## Tuning the maximum atomic spin moment of MnNiSi (P6_3/mmc) by pressure

For MnNiSi (P6_3/mmc), the question is which pressure gives a maximum atomic spin moment of 1.81 μB, with a tolerance of 0.01 μB. The runs use LDA in the unnamed code. Calculations are available only at 0, 1.5, 3 and 6 GPa.

Starting at 1.5 GPa, the result is 1.75 μB.

This is below the target. One run does not show which way to go, so a second run is made at 0 GPa. It gives 1.81 μB. Since the value is now within the tolerance, no further runs are needed. The search took two runs in all.